Crystals of 5 elements: picking a crystal with the desired formation energy

The target is a formation energy of −0.5717 eV/atom, with a tolerance of 0.1000 eV/atom, among 9 crystals of 5 elements. Each candidate is calculated separately with r2SCAN in GPAW 26.7.0.

The table lists the mean nearest-neighbour distance for each candidate, as obtained in earlier calculations.

```
candidate             mean nearest-neighbour distance (Å)
BaSrZrSnO6 (F-43m)                                   2.23
CaZrTiPbO6 (I-4)                                     2.09
BeCdSnPbAs4 (I-4)                                    2.42
Zn3CdTe2SeS (P3m1)                                   2.52
HfSiGePbO8 (P-1)                                     1.87
Cd2Hg2Te2SeS (Pmm2)                                  2.67
Ta2Nb2RuMoN6 (P-6)                                   2.06
In4Cu2AsPSe4 (C222)                                  2.50
Ti2TaNbCu2Ru2 (Pmm2)                                 2.65
```

Earlier results for crystals of 5 elements show that those with a larger mean nearest-neighbour distance mostly have a higher formation energy. That guides the choice of the next candidate. First up is Ta2Nb2RuMoN6. Its formation energy comes out at −0.7143 eV/atom. The last result lies below the target. Going to a larger mean nearest-neighbour distance, the choice is BaSrZrSnO6 with 2.23 Å, giving −3.0379 eV/atom. The value for BaSrZrSnO6 went away from the target despite its mean nearest-neighbour distance, so that property alone does not settle it. The search goes on from here. To bring the value up, the next candidate has a larger mean nearest-neighbour distance: Ti2TaNbCu2Ru2 (2.65 Å). The result is −0.2709 eV/atom. That is too high, so the next pick has a smaller mean nearest-neighbour distance: Zn3CdTe2SeS, with 2.52 Å. It gives −0.6334 eV/atom. With this result inside the tolerance, the search is complete after four runs.